# Searching among crystals that contain lead for a crystal with a chosen bulk modulus

The aim is to find which of 14 crystals that contain lead has a bulk modulus of 35 GPa, within 5 GPa, calculating one candidate at a time with MACE-MPA-0 in MACE.

Each candidate's formation energy, taken from earlier calculations, appears in the following table.

```
candidate            formation energy (eV/atom)
InAgPb2 (P-6m2)                          0.0928
ZrAl2PbO6 (P4/mmm)                      −2.6135
Si4Ge3Pb4C5 (Pm)                         0.6534
PbSbAsO6 (P312)                         −1.5166
ScTaPb2O6 (Amm2)                        −2.5098
EuTi2PbO6 (P4/mmm)                      −2.8778
ZrPb2O6 (P-3m1)                         −1.7262
NbRuPb2O6 (P4/mbm)                      −1.6813
Li8SnPbO8 (Amm2)                        −1.8503
Pb2SeS (P4/mmm)                         −0.5525
Si9Pb (I-4m2)                            0.1294
Sn8Pb2Te8SeS (Cmmm)                     −0.3460
CaRu2PbO6 (P4/mmm)                      −1.4198
MgPbS2 (R-3m)                           −0.9316
```

For crystals that contain lead, earlier results indicate that bulk modulus mostly falls where formation energy is higher. The search uses this to pick candidates.

The first candidate is ScTaPb2O6, with a bulk modulus of 104 GPa.

Since the result is too high, MgPbS2 is chosen next for its higher formation energy of −0.9316 eV/atom, and it gives 60 GPa.

Joining the last two results by a straight line gives a formation energy of about −0.0349 eV/atom. InAgPb2, with 0.0928 eV/atom, is nearest among those left and yields 35 GPa.

With this result the crystal that was looked for has been found.